The aim is to find the share of Ta replaced by Nb at which Ta2Se3 (P2_1/m) has a density of 9.439 g/cm³, within 0.200 g/cm³. Each run is a PBEsol calculation in VASP. The available settings are 0, 25, 50, 75 and 100 %, and runs at any other setting are not possible.

The first run, at 75 %, gives 7.963 g/cm³.

Too low. To find the direction, a second run follows at 50 %, giving 8.715 g/cm³.

A straight line through the last two runs reaches the target at about 26 %. The nearest available setting is 25 %, which gives 9.490 g/cm³.

This matches the target within tolerance. Three runs in total.

For reference, the runs described so far, in the order they were made:

```json
[
  {"share replaced (%)": 75, "density (g/cm³)": 7.963},
  {"share replaced (%)": 50, "density (g/cm³)": 8.715},
  {"share replaced (%)": 25, "density (g/cm³)": 9.490}
]
```